This search fixes the thickness of a film with (001) faces for which CO2 (P4_12_12) reaches a minimum direct gap of 7.821 eV, give or take 0.010 eV. Calculations: HSE06, the unnamed code. The structures come from an earlier relaxation with PBE, a different method from the one used here. We can run the calculations only at 4.2, 7.1, 9.9 and 12.7 Å.

At 7.1 Å the calculation returns 7.683 eV. Below target, direction unknown. Second run at 12.7 Å: 7.850 eV. The runs at 7.1 Å and 12.7 Å enclose the target. At 9.9 Å, between the two, we obtain 7.814 eV. That lies close enough to 7.821 eV, and the search ends after three runs.